### Matching a wanted maximum zone-centre phonon frequency without LO shift within crystals of three elements

Out of 10 crystals of three elements, which has a maximum zone-centre phonon frequency without LO shift of 571.9 cm⁻¹, within 30.0 cm⁻¹? I computed candidates one after another with PET-MAD-S 1.6 in UPET.

Previous calculations provide the volume per atom for each candidate, listed below.

| candidate | volume per atom (Å³) |
|---|---|
| Ta2Nb3N5 (P-6m2) | 10.851 |
| ZnCd3Te4 (Pm) | 33.420 |
| TiSi5N8 (I-4) | 10.059 |
| Pt4Pb7Sb (R3) | 25.535 |
| Al2GaAs3 (I-4m2) | 22.893 |
| Si6GeSn (R3m) | 22.085 |
| Ta3NbO10 (Amm2) | 17.196 |
| Cu2AgSn (R-3m) | 15.790 |
| Zr2SnN4 (Imma) | 13.437 |
| ZnSiN2 (P2_1/c) | 10.816 |

Earlier results for crystals of three elements show that a larger volume per atom mostly goes with a lower maximum zone-centre phonon frequency without LO shift, which guides the choice here.

First up: Al2GaAs3, giving 387.6 cm⁻¹. As the value fell short of the target, Ta3NbO10, whose volume per atom is smaller at 17.196 Å³, was calculated next and gave 998.7 cm⁻¹. A straight line through the last two results puts the target at a volume per atom of about 21.175 Å³. Closest among those left is Si6GeSn (22.085 Å³), which gives 477.7 cm⁻¹. Short answer: no hit. If the results so far and the search rule hold, the wanted crystal should have its volume per atom between 17.196 Å³ and 22.085 Å³, and the untried candidates all lie outside that range. Closest result: Si6GeSn with 477.7 cm⁻¹.